For ZnCdTe2 (P-4m2), the biaxial strain in the (001) plane that brings the density to 5.49 g/cm³ within 0.01 g/cm³ was sought through calculations with PBE in CP2K 2026.2. Calculations can be performed only at the following settings: -3, -2, -1 and 0 %.

At 0 %, the first calculation yielded 5.41 g/cm³.

The result up to this point was too low. This, together with the fact that stretching a crystal usually lowers its density, led to −2 % being calculated next, and 5.51 g/cm³ was obtained.

As the target is bracketed by −2 % and 0 %, the next calculation was carried out at −1 %, which gave 5.46 g/cm³.

The search was concluded without success. Neighbouring settings −2 % and −1 % give results on either side of 5.49 g/cm³, but outside the tolerance. A linear estimate puts the target at roughly −1.6 %, while the best available result is 5.51 g/cm³, for −2 %.